Selection from crystals of space group Fmmm on the basis of bulk modulus

Among 10 crystals of space group Fmmm, the one with a bulk modulus of 93 GPa, within 5 GPa, was sought. The bulk modulus was calculated for one candidate at a time at the PET-MAD-S 1.6 level with UPET. Below, the volume per atom known from earlier calculations is tabulated for each of the candidates.

\begin{tabular}{lr}
\hline
candidate & volume per atom (Å³) \\
\hline
Cs2Pd3S4 & 26.812 \\
W2MoSi6 & 13.308 \\
Nb2W3 & 16.733 \\
ZrTi2Cd2Sn2 & 20.345 \\
In2H2ClF3 & 17.919 \\
AgSi4 & 17.861 \\
ZrTi2Zn2Sn2 & 18.367 \\
W2S3O3 & 18.812 \\
Nb3W2 & 17.264 \\
NbW2Mo2 & 16.301 \\
\hline
\end{tabular}

The choice of the next candidate was based on earlier results for crystals of space group Fmmm, according to which a larger volume per atom is mostly accompanied by a lower bulk modulus.

A value of 199 GPa was obtained for the first candidate, W2MoSi6. Since the value exceeded the target, ZrTi2Cd2Sn2, with a larger volume per atom of 20.345 Å³, was calculated next, yielding 95 GPa. This crystal matches the target of 93 GPa within the tolerance and was accordingly taken as the result of the search.